**The mean nearest-neighbour distance across crystals that contain cobalt and the crystal closest to a target**

We are looking among 11 crystals that contain cobalt for one with a mean nearest-neighbour distance of 2.51 Å, give or take 0.01 Å. Each candidate is calculated separately with MACE-MPA-0 in MACE. The mean atomic mass of each candidate is already known and listed here.

\begin{tabular}{lr}
\hline
candidate & mean atomic mass (u) \\
\hline
TiCoGe (P-62m) & 59.8 \\
FeCoNiPt (Pmm2) & 92.1 \\
Al2Co3Ni2Cu3 (Pm) & 53.9 \\
Co6NiRuSi16 (Fm-3m) & 40.1 \\
Co3Pd2 (C2/m) & 77.9 \\
CoNiAsP (Pmm2) & 55.9 \\
TaCo2 (P6\_3/mmc) & 99.6 \\
TaCo4W (F-43m) & 100.1 \\
TmCo2Si2 (I4/mmm) & 68.6 \\
Ti2Co7Mo4 (R3m) & 68.6 \\
GaCo6PdN2 (P4/mmm) & 55.8 \\
\hline
\end{tabular}

We can use what is known for crystals that contain cobalt. In earlier results, those with a higher mean atomic mass mostly had a larger mean nearest-neighbour distance, so that is how we pick.

1. For FeCoNiPt, the first candidate, the mean nearest-neighbour distance is 2.49 Å.
2. Since that is too low, we choose TaCo2, with a higher mean atomic mass of 99.6 u, and obtain 2.51 Å.

So this crystal is the one we were looking for.